Here is how I searched 10 point defects in crystals that contain silicon for a maximum gap near the Fermi level of 3.248 eV, within 0.200 eV. The runs used PBEsol in Quantum ESPRESSO 7.5, one candidate at a time. From earlier calculations, the candidates have the following distances to the site's neighbours.

\begin{tabular}{lrrr}
\hline
candidate & crystal structure & defect & mean distance to neighbours (Å) \\
\hline
Zr2HfSiO8 & I-4 & Ga-doped, cell of 48 atoms & 1.8548 \\
Si & diamond & B-doped, cell of 32 atoms & 2.0534 \\
Si4SnC5 & Cm & N-doped, cell of 30 atoms & 1.8288 \\
Si5Ge & P2/m & Al-doped, cell of 24 atoms & 2.4239 \\
SiCO4 & P1 & Al-doped, cell of 24 atoms & 1.7492 \\
SiC & zinc blende & In-doped, cell of 32 atoms & 2.1341 \\
SrSi6N8 & Imm2 & C-doped, cell of 30 atoms & 1.7834 \\
Y2Si2O7 & C2/m & Sb-doped, cell of 33 atoms & 1.9616 \\
SiO2 & rutile & 6.25\% F & 1.9695 \\
Si5GeN8 & I-4 & 12.5\% S & 2.1824 \\
\hline
\end{tabular}

For point defects in crystals that contain silicon, earlier results show a clear trend. A larger distance to the site's neighbours usually means a smaller maximum gap near the Fermi level. So I picked candidates with that in mind.

1. I started with In-doped SiC, which gave 1.266 eV.
2. The result was below the target. So I went to a smaller distance to the site's neighbours and chose Ga-doped Zr2HfSiO8 (1.8548 Å). That gave 4.154 eV.
3. A straight line through the last two results puts the target at a distance to the site's neighbours of about 1.9424 Å. Of those left, Sb-doped Y2Si2O7 comes nearest, at 1.9616 Å. It gave 2.568 eV.

The search came up empty after three runs. For a target of 3.248 eV, the results and the search rule say the distance to the site's neighbours should lie between 1.8548 Å and 1.9616 Å. No untried candidate does. Sb-doped Y2Si2O7 was the closest, at 2.568 eV.